# Searching crystals that contain phosphorus for a target band gap

Which of 10 crystals that contain phosphorus has a band gap of 0.717 eV, to within 0.060 eV? Calculations with PBE in ABINIT, one candidate at a time, answer this. Before these calculations, all structures had been relaxed using PBEsol.

The following table lists the candidates together with their mean atomic mass, known beforehand.

```
candidate    structure  mean atomic mass (u)
Li4PC2N3          Amm2                  12.5
GaInP2            P3m1                  61.6
ScTaP2           P-3m1                  72.0
Al2AsP             R3m                  40.0
Al5GaP6             Pm                  32.5
Ga3InAsP3         P3m1                  61.5
Al3Ga3As2P4         Cm                  47.0
Ca3Ag3SbAsP        P-6                  74.6
InBAsP            P3m1                  57.9
TaNbP2           P-6m2                  84.0
```

Among crystals that contain phosphorus, a higher mean atomic mass has mostly gone with a smaller band gap in earlier results. We use this to choose the next candidate.

The first candidate is Al3Ga3As2P4, and its band gap comes out as 1.365 eV. Too high, then, so we look for a higher mean atomic mass and pick GaInP2 (61.6 u). The result is 0.681 eV. This is the crystal in question, found after two runs.